Finding the biaxial strain in the (001) plane that gives SiGeN2O (P2_1) a wanted in-plane stress

We want the in-plane stress of SiGeN2O (P2_1) to come to 5.89 GPa, within 0.60 GPa, by changing the biaxial strain in the (001) plane. Calculations with PBEsol in VASP show when it does. Only the settings -2.4, -1.2, +1.2 and +2.4 % are available for runs.

The search begins at -2.4 %, which gives -5.89 GPa. The value is too low. Since more stretching needs more tensile stress, the next setting to try is -1.2 %, which gives -2.95 GPa. Draw a straight line through the last two results: it hits the target near +2.4 %. The nearest setting we can use is +2.4 %, and it gives 5.91 GPa. The result is within the tolerance, so no more runs are needed. The search took three runs.